A screen of crystals that contain iridium for a chosen mean nearest-neighbour distance

Using rev-vdW-DF2 in VASP, we calculate the mean nearest-neighbour distance of 10 crystals that contain iridium one by one until a value of 2.00 Å, within 0.03 Å, is found. As a guide, the known values of the mean atomic mass are listed below for each candidate.

| candidate | mean atomic mass (u) |
|---|---|
| CoIrAs2O6 (P4mm) | 49.70 |
| VIr3O6 (R3) | 72.36 |
| MgIrAs2 (R3m) | 91.59 |
| AlIrO4 (I4_1md) | 47.20 |
| AlIr3Pb2I2 (Imm2) | 158.98 |
| InIrO4 (I4_1md) | 61.84 |
| IrRu2 (CdI2 type) | 131.45 |
| TiMnIr2Br12 (C2) | 90.38 |
| IrTe6Cl3 (R-3c) | 106.42 |
| TiIrBr6 (C2/c) | 89.94 |

For crystals that contain iridium, earlier results indicate that the mean nearest-neighbour distance is mostly larger when the mean atomic mass is higher. The search makes use of this.

Starting with TiIrBr6, we obtain a mean nearest-neighbour distance of 2.51 Å. The value exceeds the target, so we turn to a lower mean atomic mass and calculate CoIrAs2O6 (49.70 u), which yields 1.98 Å. The search thus ends with this crystal, which meets the target within the tolerance.